## Target density for Se (C2/m): search over pressure

For Se (C2/m), we look for the pressure at which the density equals 6.111 g/cm³ to within 0.030 g/cm³. Each run uses PBE in GPAW 26.7.0. The setting can take the values 0, 1.5, 3, 4.5 and 6 GPa, and runs at intermediate settings are not possible.

A first run at 0 GPa yields 5.687 g/cm³. Setting 1.5 GPa is tried next and gives 5.839 g/cm³. The choice follows from the last result being too low, since pressure raises the density. From the last two runs, a linear estimate gives 4.2 GPa. At 4.5 GPa, the closest available setting, the result is 6.098 g/cm³. This is within the tolerance, so the search stops here.